Among 10 crystals that contain tin, a crystal with a minimum direct gap of 1.39 eV (tolerance 0.08 eV) is sought. Candidates are calculated one after the other with LDA using Quantum ESPRESSO 7.5. Structural relaxation was carried out in advance with r2SCAN+rVV10.

The candidates are listed below together with their known mean atomic mass.

| candidate | structure | mean atomic mass (u) |
|---|---|---|
| SnPb5O8 | P-1 | 92 |
| Sn2OF2 | C2/m | 58 |
| ZnSnSe2 | P-6m2 | 86 |
| ZnSn3O4 | P4mm | 61 |
| ZnSn3O4 | Amm2 | 61 |
| MgSn5O6 | P4mm | 59 |
| SnSe | Pnma | 99 |
| Mg2ZnSn3O6 | Pm | 47 |
| ZnSnTe2 | P-6m2 | 110 |
| SnSb2Te4 | R-3m | 125 |

The choice is guided by earlier results for crystals that contain tin, in which the minimum direct gap is mostly smaller where the mean atomic mass is higher.

The search is begun with SnSe, for which 0.85 eV is obtained. Since the result is too low, a lower mean atomic mass is required. The candidate ZnSnSe2 (86 u) gives 0.49 eV. With ZnSnSe2, the distance to the target increases, so the mean atomic mass cannot be the only relevant quantity. The search is carried on. As the value lies below the target, MgSn5O6 is selected, having a lower mean atomic mass of 59 u. It gives 1.38 eV. This is the crystal that was sought, and the search ends after three runs.